This search concerned the biaxial strain in the (110) plane needed for GaMoAs (I4mm) to reach a strain normal to the plane of -0.462 %, within 0.060 %. The strain normal to the plane was calculated with PBEsol, using Quantum ESPRESSO 7.5. Runs could be performed only at -1.6, -0.8, +0.8 and +1.6 %.

At +0.8 %, the first run gave -0.297 %. The result up to this point had been too high. As a crystal that is stretched in a plane usually gets thinner across it, +1.6 % lay on the side that should correct this, and it gave -0.589 %. Although the target of -0.462 % fell between the results for the neighbouring settings +0.8 % and +1.6 %, both missed it by more than the tolerance. The best of them was +1.6 %, which gave -0.589 %. A linear estimate put the target at about +1.25 %.